Choice of a crystal with a prescribed density from crystals of space group P-31m

To find which of 8 crystals of space group P-31m has a density of 4.513 g/cm³ within 0.300 g/cm³, I calculated the candidates one by one using the chgnet package at the CHGNet 0.3.0 level.

The candidates and their known mean atomic masses are as follows.

| candidate | mean atomic mass (u) |
|---|---|
| CaSb2O6 | 42 |
| BaSb2O6 | 53 |
| Hf6O | 155 |
| Li2ZrF6 | 24 |
| SrSb2O6 | 47 |
| PbSb2O6 | 61 |
| Ta2N | 125 |
| Sn6O | 104 |

Earlier results show a tendency among crystals of space group P-31m: a higher mean atomic mass mostly goes with a higher density. This served as a guide for the choice.

A first calculation for BaSb2O6 gave 5.418 g/cm³. The value was too high. CaSb2O6 has a lower mean atomic mass (42 u) and gave 5.062 g/cm³. From the last two results, a linear estimate pointed to a mean atomic mass of about 25 u. Among the remaining candidates, Li2ZrF6 was closest, with 24 u, and its result was 3.462 g/cm³. The search produced no crystal with the desired property. The closest value, 5.062 g/cm³, was obtained for CaSb2O6. According to the computed results and the selection rule, a suitable crystal should have a mean atomic mass between 24 u and 42 u, but none of the candidates still untried has a mean atomic mass in that range.